**Which of the crystals of space group I-4m2 that contain arsenic has the wanted minimum optical phonon frequency?**

The question here is which of 9 crystals of space group I-4m2 that contain arsenic reaches a minimum optical phonon frequency of 39.84 cm⁻¹, give or take 2.00 cm⁻¹. We calculated the minimum optical phonon frequency one candidate at a time, using r2SCAN in VASP. The table below lists the mean nearest-neighbour distance of each candidate, taken from earlier calculations.

```
candidate	mean nearest-neighbour distance (Å)
In3As2N	2.4384
Al3AsN2	2.0192
Al2InAs3	2.4927
Ga2InSb2As	2.6165
Ga3Sb2As	2.5716
Al3As2N	2.2135
GaIn2As3	2.5608
AlIn4As5	2.5920
AlIn2As3	2.5562
```

Our choice was guided by earlier results for crystals of space group I-4m2 that contain arsenic, where those with a larger mean nearest-neighbour distance mostly have a lower minimum optical phonon frequency.

First we calculated In3As2N: 45.32 cm⁻¹. The value is above the target, so we picked Al2InAs3, which has a larger mean nearest-neighbour distance (2.4927 Å). Its result is 68.54 cm⁻¹. For Al2InAs3, the result moved away from the target, against the rule of thumb, so the mean nearest-neighbour distance is not all that counts. We carried on with the search. We are too high, which points to a crystal with a larger mean nearest-neighbour distance. With 2.6165 Å, Ga2InSb2As fits, and it gives 41.15 cm⁻¹. The result for Ga2InSb2As, 41.15 cm⁻¹, is within the tolerance, so Ga2InSb2As is our answer. The search took three runs.